Aim: among 12 crystals of three elements, find one with an elastic constant C33 of 76.19 GPa, within 10.00 GPa. Candidates are calculated one by one with PET-MAD-S 1.6 in UPET 0.3.1.

Volume per atom of each candidate, from earlier calculations:

| candidate | volume per atom (Å³) |
|---|---|
| InAuS2 (P3m1) | 24.5 |
| Al3PN2 (P3m1) | 13.2 |
| Sc2AlN3 (I4/mmm) | 10.4 |
| SrCa2F6 (I4/mmm) | 14.4 |
| K2Na3F5 (I4/mmm) | 15.2 |
| CaAs2C (R-3m) | 29.3 |
| InPt6As (P4/mmm) | 15.8 |
| ZnGeAs2 (I-42d) | 22.6 |
| Cd2HgSe3 (P3m1) | 29.2 |
| AlCuPt2 (I-4m2) | 14.1 |
| Sc3In2N5 (I4/mmm) | 11.9 |
| Ni2SO (P4/mmm) | 10.8 |

The choice of candidate relies on earlier results for crystals of three elements, in which a larger volume per atom mostly came with a lower elastic constant C33.

1. For K2Na3F5, calculated first, the result is 92.17 GPa.
2. The result is too high. The next candidate is InPt6As, with a larger volume per atom of 15.8 Å³. It gives 229.33 GPa.
3. The result for InPt6As moved away from the target, against the rule of thumb. The volume per atom is not all that counts. Since the value is above the target, InAuS2 follows, with its larger volume per atom of 24.5 Å³. It gives 69.00 GPa.

This crystal meets the target within tolerance, found after three runs. End of search.